**Finding the pressure that gives Sc2AlGa3N6 (Cm) a target density**

For Sc2AlGa3N6 (Cm) we ask which pressure gives a density of 5.345 g/cm³ within 0.020 g/cm³. The answer comes from a series of PBE calculations carried out in the unnamed code. Only 0, 1.5, 3 and 6 GPa can be chosen as settings for a run.

At 0 GPa, the starting point, the result is 5.299 g/cm³. At this point the value is too low. Recall that pressure raises the density. Following this, we move to 1.5 GPa, which gives 5.381 g/cm³. No available setting meets the target. The neighbouring settings 0 GPa and 1.5 GPa bracket 5.345 g/cm³, yet neither result is within the tolerance. We keep 1.5 GPa as the closest, with 5.381 g/cm³, and note that a straight line between the two results crosses 5.345 g/cm³ at about 0.8 GPa.